Mean nearest-neighbour distance of ZrTi2N3 (I4/mmm) as a function of strain along [110] under uniaxial stress

The question is this. At what strain along [110] under uniaxial stress does the mean nearest-neighbour distance of ZrTi2N3 (I4/mmm) reach 2.0829 Å, within 0.0006 Å? We answer it with PBEsol calculations in VASP. Bear in mind that the runs are limited to -2.25, -1.5, -0.75 and 0 %.

At 0 %, the starting point, the value is 2.0867 Å. The result so far is too high. Physics gives a guide here: stretching a crystal usually moves its atoms apart. Following it, we choose −1.5 % and obtain 2.0790 Å.

On a straight line through the last two results, the target lies at about −0.74 %. At −0.75 %, the nearest available setting, we get 2.0829 Å. This is within the tolerance, so the search ends.